Problem: at which pressure does the density of Ba2TiSnO6 (P4/mmm) reach 7.05 g/cm³, within 0.02 g/cm³? Calculations with PBEsol in ABINIT answer this. Runs can be done only at 0, 2.5, 5 and 10 GPa.

A first calculation at 2.5 GPa yields 6.79 g/cm³. Next step: 10 GPa, chosen because the value is too low and pressure raises the density. This run gives 7.06 g/cm³. That result is close enough to the target of 7.05 g/cm³, and the search stops after two runs.